**Tuning the mean nearest-neighbour distance of Si5SnC2 (Cm) by thickness of a film with (010) faces**

This memo records a search for the thickness of a film with (010) faces at which Si5SnC2 (Cm) reaches a mean nearest-neighbour distance of 1.9441 Å, give or take 0.0040 Å. All runs use PET-OMAD-S in UPET. Runs are available only at 3.6, 5.4, 7.1 and 8.9 Å.

Starting point: 5.4 Å, with a result of 2.0051 Å. This is above the target, but one run alone does not show the trend. The second run, at 8.9 Å, gives 2.0161 Å. Moving that way took the result further from the target. At 3.6 Å, on the other side, I get 1.9446 Å. That meets the target within tolerance. I ended the search after three runs.